Finding the right biaxial strain in the (001) plane for a chosen volume per atom in TaNb3 (Fm-3m)

At which biaxial strain in the (001) plane does the volume per atom of TaNb3 (Fm-3m) reach 17.40 Å³, to within 0.03 Å³? Calculations with PET-OMAD-S in UPET can answer that. Not every setting is open to calculation. Runs can be carried out at -2, -1, 0, +1 and +2 % only.

A first calculation is made at -1 %. It returns 17.48 Å³. It is well established that stretching a crystal usually gives it more volume. Given that the current value is too high, -2 % is the natural next choice, and it yields 17.34 Å³. Neither -2 % nor -1 % lands within the tolerance, although these neighbouring settings give results on either side of 17.40 Å³. The nearer one is -2 %, with 17.34 Å³. Interpolating in a straight line, the target would be reached at about -1.6 %.